# Adjusting share of In replaced by Sc to reach a target band gap for In2Si2O7 (C2/m)

To identify the share of In replaced by Sc giving a band gap of 3.0 eV (tolerance 0.1 eV) for In2Si2O7 (C2/m), we performed PBE calculations in CP2K 2026.2 at several settings. All calculations used structures that had been relaxed beforehand with PBEsol. Runs are available at 0, 25, 50, 75 and 100 % and at no other settings.

A calculation at 75 % gives a value of 4.1 eV. Since the first value is above the target and its dependence on the setting is not yet known, a second run at 50 % was made. The result is 3.7 eV.

From the last two runs, a linear estimate puts the target at approximately 6 %. At 0 %, the closest available setting, the value is 2.9 eV. With the target of 3.0 eV now matched within the tolerance, the search ends after three runs.